To find where the mean nearest-neighbour distance of CrGaO3 (R32) comes to 1.946 Å, within 0.001 Å, we vary the biaxial strain in the (0001) plane and calculate each setting with PBEsol in VASP. Each candidate setting must come from this list: 0, +0.75, +1.5 and +2.25 %.

The search opens at +0.75 % with a result of 1.953 Å.

The value so far is too high. Since stretching a crystal usually moves its atoms apart, the next run moves to 0 %, which gives 1.946 Å. This result lies close enough to the target of 1.946 Å, and the search ends after two runs.